Finding the biaxial strain in the (0001) plane that gives MoS2 (R3m) its wanted band gap

This search targets a band gap of 0.83 eV, within 0.01 eV, for MoS2 (R3m). The variable is the biaxial strain in the (0001) plane, and rev-vdW-DF2 calculations in Quantum ESPRESSO 7.5 supply each value. Only the settings -1.5, -0.75, 0, +0.75 and +1.5 % enter the calculations, so the answer must come from among them.

The search starts at 0 %, where the result is 0.86 eV. We need a second point to find the direction, as the result is too high. At +1.5 %, the calculation yields 0.69 eV. The results at 0 % and +1.5 % fall on either side of the target. A run at +0.75 %, in between, gives 0.83 eV. The value now falls within the tolerance, which ends the search after three runs.

The next table sets out each of these runs in the order in which they were performed.

| strain (%) | band gap (eV) |
|---|---|
| 0 | 0.86 |
| 1.5 | 0.69 |
| 0.75 | 0.83 |